We searched for the biaxial strain in the (10-10) plane that brought the density of AlB4N5 (R3m) to 3.51 g/cm³, within 0.01 g/cm³, using PBEsol calculations performed with VASP. The grid of settings comprised -2, -1, 0, +1 and +2 % only.

At 0 %, the initial calculation yielded 3.45 g/cm³. The run so far had given a value that was too low. The next setting, -1 %, was taken on the side indicated because stretching a crystal usually lowers its density. It yielded 3.51 g/cm³. The result met the target of 3.51 g/cm³ within the tolerance, so no further runs were made.